## Screening crystals that contain oxygen by band gap

Using r2SCANh in the unnamed code, we searched among 11 crystals that contain oxygen for one whose band gap is 0.69 eV, allowing a deviation of 0.09 eV, and calculated the candidates one by one. The geometries entering these calculations come from an earlier relaxation with rVV10. We started from the known mean atomic mass of all candidates, given in the table below.

```
candidate	structure	mean atomic mass (u)
Pb2TeO	P-4m2	139.50
Sr2TaBiO6	Pmm2	66.12
TaPb2BiO6	Pmm2	90.03
MoO3	Pnma	35.99
Pb2SO	P-4m2	115.61
TaSn2BiO6	Pmm2	72.33
MoO3	P2_1/m	35.99
Ba2TaBiO6	Pmm2	76.06
Pb2SeO	P-4m2	127.34
Cr3InCl4O4	Pmm2	39.72
MoO3	P2_1/c	35.99
```

Within crystals that contain oxygen, earlier results show the mean atomic mass and the band gap moving in opposite directions for the most part, with a higher mean atomic mass mostly meaning a smaller band gap, and this informed the order of the search.

We began with MoO3 (Pnma) and obtained a band gap of 2.88 eV. With the value above the target, we moved to Pb2SO, whose mean atomic mass of 115.61 u is higher, and found 1.01 eV. Drawing a straight line through the two most recent results points to a mean atomic mass of roughly 129.23 u. Among the candidates left, Pb2SeO lies closest, at 127.34 u, and its calculation returned 0.74 eV. With this result the sought crystal had been found, and no further candidates were examined.